## Matching a set minimum direct gap within a group of crystals that contain carbon

A minimum direct gap of 3.18 eV, within 0.20 eV, is sought among 17 crystals that contain carbon. Candidates are calculated one after another with PBE in SIESTA.

For each candidate, the mean nearest-neighbour distance was calculated earlier. These values appear below.

| candidate | mean nearest-neighbour distance (Å) |
|---|---|
| SiCO4 (P6_3) | 1.428 |
| BC2N (Pmm2) | 1.556 |
| Ti2CO6 (C222) | 1.579 |
| SiC (wurtzite) | 1.902 |
| CaSc2CO2 (I4/mmm) | 2.239 |
| Si2GeC3 (P6_3mc) | 1.915 |
| K2CO3 (P6_3/mmc) | 1.806 |
| Si2SnCO8 (Cmmm) | 1.704 |
| Cs4AgRhC4 (P-3m1) | 2.270 |
| Li4SiCS6 (C2) | 2.099 |
| TiZnCS (R3m) | 2.045 |
| SiCO4 (F-43m) | 1.419 |
| KCdCO3F (P-6m2) | 1.791 |
| ZrSi5C6 (P3m1) | 1.932 |
| HfSiC2 (R3m) | 1.982 |
| MgCN2 (R-3m) | 1.495 |
| K2PtC2 (P-3m1) | 2.136 |

Earlier results for crystals that contain carbon suggest a rule. A larger mean nearest-neighbour distance mostly comes with a smaller minimum direct gap. Candidates were chosen with this in mind.

The first calculation, for MgCN2, gives 4.70 eV. This is too high. A crystal with a larger mean nearest-neighbour distance is next. This is Si2SnCO8, with a mean nearest-neighbour distance of 1.704 Å. It gives 1.48 eV. By a linear estimate, the target lies at a mean nearest-neighbour distance of about 1.594 Å. The nearest candidate left is Ti2CO6 (1.579 Å). It gives 3.17 eV. This is the crystal that was looked for. No further crystals were checked.